**A target maximum zone-centre phonon frequency without LO shift among crystals with the rock-salt structure**

The task is to find which of 10 crystals with the rock-salt structure has a maximum zone-centre phonon frequency without LO shift of 350.73 cm⁻¹, within 10.00 cm⁻¹. The maximum zone-centre phonon frequency without LO shift is calculated for one candidate at a time with SevenNet-0 in SevenNet. Values of the volume per atom, known from earlier calculations, are available for every candidate:

| candidate | volume per atom (Å³) |
|---|---|
| NaI | 34.5 |
| LaN | 18.7 |
| TiC | 10.2 |
| GdS | 22.0 |
| HfN | 11.7 |
| NbC | 11.4 |
| NaCl | 23.0 |
| NaBr | 27.4 |
| YS | 21.3 |
| YP | 22.9 |

In crystals with the rock-salt structure, the maximum zone-centre phonon frequency without LO shift is mostly lower when the volume per atom is larger, as earlier results show. The search uses this trend to pick candidates. First calculated is GdS. Its maximum zone-centre phonon frequency without LO shift comes out as 208.42 cm⁻¹. Too low. The next candidate, HfN, has a smaller volume per atom of 11.7 Å³ and gives 345.61 cm⁻¹. The result is close enough to the target, and the search stops at this crystal.